Among 14 films that contain aluminium, one with an ionisation energy of 4.9 eV within 0.1 eV is sought. Each candidate is calculated separately using LDA in VASP 6.6.1. Before the calculations, the structures were relaxed using PBE.

Values of the band gap from earlier calculations are available for the candidates and are summarised below.

```
candidate	crystal structure	film	band gap (eV)
AlBN2(11-20)	P3m1	8.6 Å	2.7
CsAlBr4(001)	Pnma	10.3 Å	4.1
ScAlInN3(11-20)	P3m1	9.4 Å	0.4
Al2InP3(11-20)	P3m1	6.0 Å	0.6
KAlMo2O8(10-10)	P-3m1	9.7 Å	0.6
AlGaSbAs(11-20)	P3m1	8.5 Å	1.0
Al2O3(100)	C2/m	5.8 Å	4.1
AlGaO3(100)	C2/m	11.9 Å	3.0
AlIn2As3(11-20)	P3m1	4.3 Å	1.6
GaAlSb2(11-20)	R3m	8.8 Å	0.7
AlIn5N6(10-10)	P31m	15.8 Å	0.5
ScAlN2(11-20)	P3m1	10.0 Å	2.2
AlCuS2(110)	I-42d	9.4 Å	1.5
AlH3(010)	Pnnm	7.4 Å	2.7
```

For films that contain aluminium, earlier results indicate that the ionisation energy is mostly higher when the band gap is larger. This rule guided the next choice.

The first candidate is AlGaSbAs(11-20), with an ionisation energy of 5.3 eV.

The result is too high, so a crystal with a smaller band gap is chosen next: AlIn5N6(10-10), with 0.5 eV. It gives 5.7 eV.

For AlIn5N6(10-10), the result moved away from the target despite the rule of thumb. This indicates that band gap alone is not decisive. Because the result is too high, ScAlInN3(11-20) is calculated next, as its band gap of 0.4 eV is smaller. It gives 4.9 eV.

The target is met by ScAlInN3(11-20), with a value of 4.9 eV.